The task is to find the pressure that brings the minimum optical phonon frequency of CS2 (Pnma) to 30.7 cm⁻¹, within 0.5 cm⁻¹, with HSE06+D3 calculations in VASP 6.6.1. Calculations are available only at 0, 0.5, 1, 1.5 and 2 GPa.

The search starts at 0 GPa, which gives 21.7 cm⁻¹. The first run, at the extreme end of the available settings, gives a value below the target, so only the settings on one side remain. The next is 0.5 GPa, which gives 27.9 cm⁻¹. Continuing in the same direction, the run at 1.5 GPa gives 30.4 cm⁻¹. This falls within the tolerance, which concludes the search.